**Finding the biaxial strain in the (001) plane that gives In3SbAsP (Imm2) a chosen volume per atom**

For In3SbAsP (Imm2), which biaxial strain in the (001) plane gives a volume per atom of 30.66 Å³, to within 0.03 Å³? Calculations with PBE, run in GPAW, will tell us. Calculations are possible at -0.75, 0, +0.75 and +1.5 %, but not at any setting in between.

The first run, at 0 %, gives 30.43 Å³. At this stage the value is too low. We know that stretching a crystal usually gives it more volume, so we move to +0.75 % and obtain 30.64 Å³. The target of 30.66 Å³ is met within the tolerance, and the search ends here.